# Screening crystals that contain tellurium for a wanted density

The question is which of 9 crystals that contain tellurium has a density of 6.11 g/cm³, within 0.10 g/cm³. The density is calculated for one candidate at a time with PET-OMat-S in UPET. Here is the mean atomic mass of every candidate, which is already available.

```
candidate      structure  mean atomic mass (u)
GaInAg2Te4         I-42m                113.84
ZnBe2CdTe2Se2         Cm                 76.12
IrTeSe                Cm                132.93
Na2BiSbTe4          C2/m                110.89
Cd2TeSe             R-3m                107.85
Mg5TeSe2S2         I-4m2                 47.12
Ti4TeSe2S5            Cm                 53.11
CdSn2Pb3TeSe5       Cmmm                124.49
CdGeTeS              R3m                 86.17
```

Earlier results show that, for crystals that contain tellurium, those with a higher mean atomic mass mostly have a higher density. The choice of candidates follows this.

The first candidate, IrTeSe, gives 9.89 g/cm³. Too high, so the next choice is ZnBe2CdTe2Se2, whose mean atomic mass is lower at 76.12 u. The result is 5.17 g/cm³. Fitting a straight line to the last two results suggests a mean atomic mass of about 87.43 u. Among the remaining candidates, CdGeTeS (86.17 u) is nearest, and it gives 5.66 g/cm³. That is too low, so the next candidate should have a higher mean atomic mass: Cd2TeSe, with 107.85 u. It gives 6.82 g/cm³. After four runs, the search ends without a match. Going by the results so far and the rule that guided the search, the crystal we want should have a mean atomic mass between 86.17 u and 107.85 u, but none of the candidates left untried falls in that range. The closest result was that of CdGeTeS, at 5.66 g/cm³.